## Which of the crystals of space group C2/m has the wanted transverse speed of sound

This entry records a search among 10 crystals of space group C2/m for a transverse speed of sound of 2.3 km/s, within 0.1 km/s. I run MACE-MPA-0 in MACE for one candidate at a time.

Below is the mean nearest-neighbour distance of each candidate, taken from earlier calculations.

| candidate | mean nearest-neighbour distance (Å) |
|---|---|
| In4PIO4 | 2.29 |
| ZrHf2SnO8 | 2.20 |
| LiAg3Rh2O6 | 2.05 |
| Cd4TeSeS2 | 2.76 |
| Sr3Pt2O7 | 2.15 |
| Zr4Nb2N3 | 2.24 |
| ScGa4In3O12 | 2.01 |
| Nb2V4N3 | 2.02 |
| Hf2CrN3 | 2.16 |
| K4AgAuBi2 | 3.23 |

Among crystals of space group C2/m, a larger mean nearest-neighbour distance has mostly gone with a lower transverse speed of sound in earlier results, so I let that guide which candidate to try.

The first candidate is Cd4TeSeS2, and its transverse speed of sound comes out as 1.9 km/s.

Too low, so I move to a smaller mean nearest-neighbour distance and pick In4PIO4 (2.29 Å). The result is 1.9 km/s.

That is too low, so I take a crystal with a smaller mean nearest-neighbour distance: LiAg3Rh2O6, with 2.05 Å. It gives 2.3 km/s.

So this is the one, found after three runs.